The aim is the share of N replaced by S that brings the lattice parameter c of TaNbN2 (P-3m1) to 5.9551 Å, within 0.0100 Å. Calculations with PBEsol in VASP 6.6.1 answer this. The accessible settings are limited to 0, 5.56, 12.5 and 25 %.

At 5.56 %, the first run yields 5.8874 Å. The value is too low. Since a single run gives no direction, a second run follows at 12.5 %, giving 5.9516 Å. This meets the target within tolerance, which ends the search.